Goal: the thickness of a hydrogen-capped film with (110) faces at which SiGe (zinc blende) has a minimum direct gap of 1.330 eV, within 0.030 eV. Calculations with r2SCAN in VASP. Relaxation of the structures was done earlier, with PBEsol. Runs are possible only at 5.9, 7.9, 9.8 and 11.8 Å.

First run at 5.9 Å: 1.775 eV.

With the first run at an end of the range and its value too high, only one direction is left. Running 7.9 Å gives 1.476 eV.

Still short of the target. Continuing to 9.8 Å gives 1.310 eV.

The target of 1.330 eV is met within tolerance, so the search stops here.